Among 11 point defects in crystals that contain palladium, one with a change in volume per atom of 4.3 % within 0.3 % is sought. Candidates are calculated one after another using rev-vdW-DF2 in VASP.

From earlier calculations, the candidates have the following values of distance to the site's neighbours.

```
candidate  crystal structure                      defect  mean distance to neighbours (Å)
PdPtTeS                  R3m   P-doped, cell of 28 atoms                           2.3354
PdPtSe4               P2_1/c   I-doped, cell of 24 atoms                           2.7875
PdSe2                   Pa-3                    12.5% Co                           2.4207
PdPtSe2S2                P-1                    12.5% Br                           2.6883
PdPtTe2                  R3m                      25% As                           2.4550
PdTe2                   Pa-3  As-doped, cell of 24 atoms                           2.6701
Pd2Se3S                 P2_1   I-doped, cell of 24 atoms                           2.7323
PdSeS                 Pca2_1                     12.5% P                           2.3495
PdPtTe2S2                 Pm  Cl-doped, cell of 24 atoms                           2.6564
PdPtSe3S                P2_1   N-doped, cell of 24 atoms                           2.0524
PdPtS4                  P2/m  Sb-doped, cell of 24 atoms                           2.5562
```

The choice of candidates rests on a trend seen in earlier results for point defects in crystals that contain palladium, where a larger distance to the site's neighbours mostly comes with a larger change in volume per atom.

P-doped PdPtTeS is taken first and gives 0.6 %.

This is too low, so a crystal with a larger distance to the site's neighbours is taken next: Sb-doped PdPtS4, whose distance to the site's neighbours is 2.5562 Å. It gives 4.1 %.

The result matches the target of 4.3 % within the tolerance, so this is the crystal that was looked for.